The 11 candidates are crystals of three elements, and the aim is a refractive index of 3.2 within 0.1. Calculations use r2SCAN+D3(BJ) in the unnamed plane-wave code, one candidate per run.

Values of band gap from earlier calculations are given for each candidate in the table below.

| candidate | structure | band gap (eV) |
|---|---|---|
| Ba2SnO4 | I4/mmm | 3.5 |
| BeIBr | Ima2 | 5.0 |
| ThGeO4 | I4_1/amd | 4.7 |
| ScBr2Cl | Pm | 2.8 |
| ThGeO4 | I4_1/a | 4.9 |
| AlCuTe2 | I-42d | 1.8 |
| GaAlP2 | R3m | 0.9 |
| BSbO4 | I4_1/amd | 2.5 |
| CaTiO3 | R3c | 3.2 |
| AlAgO2 | P6_3/mmc | 1.9 |
| KNbO3 | R3m | 2.7 |

Earlier results for crystals of three elements show that those with a larger band gap mostly have a lower refractive index. This was used to guide the choice.

A first calculation, for AlCuTe2, gives 2.9. The value lies below the target. A smaller band gap is therefore sought, and GaAlP2, at 0.9 eV, gives 3.2. This crystal meets the target. The search was completed in two runs.